# Biaxial strain in the (0001) plane as a means to set the density of Ti4AlInC2 (P-6m2)

The question is at which biaxial strain in the (0001) plane the density of Ti4AlInC2 (P-6m2) reaches 5.231 g/cm³, within 0.020 g/cm³. Calculations with PBEsol in VASP answer it. Values can be obtained at -3, -1.5, 0, +1.5 and +3 %, but not in between.

A first run is made at -1.5 %. The result is 5.362 g/cm³.

So far the value is too high. It is known that stretching a crystal usually lowers its density. The search therefore moves to 0 %, which gives 5.240 g/cm³. This lies close enough to the target of 5.231 g/cm³. The search stops after two runs.